Adjusting biaxial strain in the (001) plane in MgCd2Se2S (Imm2) until the density matches the target

Target for MgCd2Se2S (Imm2): a density of 4.82 g/cm³, within 0.01 g/cm³. I change the biaxial strain in the (001) plane and calculate each setting with LDA in CP2K. Runs are possible at -3.6, -2.4, -1.2 and 0 % and at no other setting.

At 0 % the result is 4.71 g/cm³. So far the result is too low. I know that stretching a crystal usually lowers its density, so the next setting to try was -1.2 %. It gave 4.74 g/cm³.

The linear estimate from the last two runs is about -4.4 %. I used -3.6 %, the closest setting, and got 4.82 g/cm³. Close enough to 4.82 g/cm³. Search done.